Among 15 sheets that contain selenium, one with an ionisation energy of 6.105 eV, within 0.050 eV, is sought. The ionisation energy is calculated for one candidate at a time at the HSE06@PBE level with GPAW 26.7.0. Prior to these calculations, all structures were relaxed with PBE+D3(BJ). Earlier calculations provide the band gap of every candidate, and these values are collected below.

| candidate | form | band gap (eV) |
|---|---|---|
| ZrHfSe3S | single layer | 1.4 |
| Bi2TeSe2 | parallel, Se over Bi | 1.3 |
| Hf3TeSe5 | single layer | 1.1 |
| PtSe2 | parallel, Se over Se | 1.4 |
| ZrHf2SeS5 | 2 layers | 1.7 |
| WTeSe | 4 layers | 1.0 |
| Hf3SeS5 | 2 layers | 1.7 |
| Zr2HfSe6 | single layer | 1.2 |
| Hf4Se5S3 | single layer | 1.5 |
| HgSnSe2 | 4 layers | 1.0 |
| Ta2Se5 | 2 layers | 1.4 |
| AlGaIn2Se6 | single layer | 1.9 |
| BiSb3Te2Se4 | 2 layers | 0.8 |
| GaSe | parallel, Se over a hollow | 2.2 |
| GeSn2Se6 | 3 layers | 0.9 |

For sheets that contain selenium, it is known from earlier results that the ionisation energy is mostly higher where the band gap is larger. This relation is applied when candidates are chosen.

1. Bi2TeSe2 is calculated first and gives 5.805 eV.
2. As the result is too low, Hf4Se5S3 is calculated next, its band gap of 1.5 eV being larger. It yields 6.131 eV.

The target of 6.105 eV is thus met by this crystal, and no further candidates were examined.